For TiN (rock salt), the volume per atom should reach 9.8 Å³, within 0.1 Å³. The task is to find the isotropic strain at which this happens. Each run is an r2SCAN calculation in the unnamed plane-wave code. Results can be computed for -5.31, -4.85, -4.26, -1.15, 0 and +1.27 %, but not for any other setting.

The search begins at −1.15 %. Here the result is 9.2 Å³. So far the result is too low. Since a stretched lattice has more volume per atom, the next setting should be +1.27 %. The run with +1.27 % gives 9.8 Å³. This value is close enough to 9.8 Å³. No further runs are needed.